Minimum direct gap of Ga5InN6 (Cm) as a function of strain along [100] under uniaxial stress

Target: minimum direct gap of Ga5InN6 (Cm) at 1.250 eV ± 0.009 eV. Variable: strain along [100] under uniaxial stress. Method PBEsol, program VASP. Runs are available only at 0, +1, +2 and +3 %.

The first calculation, at +1 %, gives 1.192 eV. To see which way to go from a value that is too low, run at +2 %. It gives 1.133 eV.

A line through the last two results gives about 0.0 %. Nearest setting is 0 %, result 1.247 eV. The result is close enough to 1.250 eV. Search ends.